This search determines the strain along [001] under uniaxial stress that gives GeO2 (P4_2/mnm) a volume per atom of 9.48 Å³ within 0.01 Å³. Each run is a rigid-ion Morse calculation in LAMMPS. The available settings are limited to -1, 0, +1 and +2 %.

A first run at −1 % yields 9.37 Å³.

The last result is too low. Given that stretching a crystal usually gives it more volume, the search moves to +1 %. This setting yields 9.44 Å³.

From a straight line through the two latest points, the target lies at about +2.1 %. At +2 %, the nearest setting, the result is 9.48 Å³.

The result lies close enough to the target of 9.48 Å³, so no further run is needed.